### Matching a wanted elastic constant C13 within a set of crystals of space group P6/mmm that contain aluminium

Which of 9 crystals of space group P6/mmm that contain aluminium has an elastic constant C13 of 79.7 GPa, within 1.0 GPa? The elastic constant C13 is calculated for one candidate at a time with PET-MAD-S 1.6 in UPET 0.3.1. Values of the mean nearest-neighbour distance, known from earlier calculations, are listed for all candidates below.

```json
[
  {"candidate": "Sc2Hf2Al3", "mean nearest-neighbour distance (Å)": 2.818},
  {"candidate": "CaAl2", "mean nearest-neighbour distance (Å)": 2.857},
  {"candidate": "Al3Mo4", "mean nearest-neighbour distance (Å)": 2.565},
  {"candidate": "NbAl2", "mean nearest-neighbour distance (Å)": 2.650},
  {"candidate": "La2Al3Ga3Pt4", "mean nearest-neighbour distance (Å)": 2.709},
  {"candidate": "Sc2Zr2Al3", "mean nearest-neighbour distance (Å)": 2.824},
  {"candidate": "NaAlGa3", "mean nearest-neighbour distance (Å)": 2.782},
  {"candidate": "HfAl2", "mean nearest-neighbour distance (Å)": 2.713},
  {"candidate": "NaZn3Al", "mean nearest-neighbour distance (Å)": 2.645}
]
```

The selection is guided by a trend seen in earlier results for crystals of space group P6/mmm that contain aluminium: those with a larger mean nearest-neighbour distance tend to have a lower elastic constant C13.

Calculation begins with La2Al3Ga3Pt4, which gives 67.8 GPa.

The result is too low, so a crystal with a smaller mean nearest-neighbour distance is taken next: NbAl2, with a mean nearest-neighbour distance of 2.650 Å. It gives 79.3 GPa.

This crystal therefore meets the requirement, and the search concludes after two runs.